## Tuning the volume per atom of TiMoTe2Se2 (P3m1) through the biaxial strain in the (0001) plane

The task was to set the biaxial strain in the (0001) plane so that TiMoTe2Se2 (P3m1) had a volume per atom of 24.36 Å³, within 0.04 Å³. Calculations with rev-vdW-DF2 in VASP 6.6.1 answered it. Runs were possible only at 0, +0.8, +1.6 and +2.4 %.

The search began at 0 %, which gave 23.57 Å³.

We had a value that was too low. The physics was clear: stretching a crystal usually gives it more volume. So +1.6 % came next. Its result was 24.07 Å³.

A linear estimate put the target at about +2.53 %. The next run used +2.4 %, the nearest setting. Result: 24.34 Å³.

The result was close enough to the target of 24.36 Å³. The search ended after three runs.